### Finding the pressure that gives TiSiO4 (F-43m) the wanted band gap

For TiSiO4 (F-43m), the band gap should come to 4.26 eV, within 0.01 eV, and the task is to find the pressure that does this. Calculations are made with PBEsol in Quantum ESPRESSO 7.5. For reference, the settings that can be run are 0, 1.5, 3 and 6 GPa. Values in between cannot be computed directly.

Starting at 0 GPa, the calculation gives 4.13 eV. The starting point was the extreme setting, and the value it produced was too low. Because no setting lies further out, the remaining candidates are all on one side. Running 1.5 GPa gives 4.20 eV. A straight line through the last two runs reaches the target at about 2.8 GPa. The nearest available setting is 3 GPa, which gives 4.26 eV. This meets the target of 4.26 eV within the tolerance, which ends the search.

For reference, here are all of these runs in the order they were carried out.

```
pressure (GPa)  band gap (eV)
0                        4.13
1.5                      4.20
3                        4.26
```